Value of share of O replaced by N giving a required gap between filled and empty levels for SiO2 (C2)

At which share of O replaced by N does the gap between filled and empty levels of SiO2 (C2) reach 0.336 eV, within 0.040 eV? Calculations with PBEsol in GPAW 26.7.0 answer this. All calculations used structures relaxed earlier with r2SCAN. The settings open to calculation are 0, 4.17, 6.25 and 12.5 %, and no others.

Starting at 0 % gives 6.034 eV. Because the first run, at the end of the range, already came out too high, the search moves to the remaining side and continues with 4.17 %: 0.529 eV. Not far enough yet. A run further on, at 12.5 %, yields 0.359 eV. The result is within the tolerance, and the search stops.